We want to find the pressure at which Sr2Zr2P3Cl3 (Amm2) has a lattice parameter b of 6.2121 Å, give or take 0.0010 Å. To find it, we run PBE calculations in Quantum ESPRESSO 7.5. The available settings are limited to 0, 0.5, 1 and 2 GPa.

Our first try is at 0 GPa, which gives 6.2234 Å.

Our current value is too high, and pressure usually shortens the lattice parameters. The search therefore moves to 1 GPa, which gives 6.2115 Å.

The result falls within the tolerance, so the search is finished after two runs.